The pressure required for Cd2SeS (P3m1) to have a mean nearest-neighbour distance of 2.5619 Å, within a tolerance of 0.0010 Å, is found through a series of PBE+D4 calculations in CP2K. Runs can be carried out at 0, 0.5, 1, 1.5 and 2 GPa, and at no other setting.

The search begins at 1 GPa, where the result is 2.5545 Å. Physical reasoning fixes the next step. The present value is too low, and pressure usually brings the atoms closer together, so the search continues with 0 GPa, giving 2.5694 Å. A straight line through the last two runs reaches the target at about 0.50 GPa. The nearest available setting is 0.5 GPa, which gives 2.5618 Å. This value lies within the tolerance of the target, so the search stops here.